At what biaxial strain in the (010) plane does the band gap of NaIO2F2 (Cmcm) reach 3.385 eV, to within 0.009 eV? This question is addressed here by calculations with PBEsol in CP2K. The set of settings at which calculations were possible is limited to -1.2, 0, +1.2 and +2.4 %.

The first calculation, at 0 %, gives 3.279 eV.
This falls below the target. A second calculation, at +1.2 %, is needed to determine the direction of change, and it gives 3.329 eV.
A straight line through the preceding two runs meets the target at approximately +2.5 %. Since +2.4 % is the nearest setting available, the calculation is made there, giving 3.386 eV.
The result is therefore within the tolerance, and the search concludes.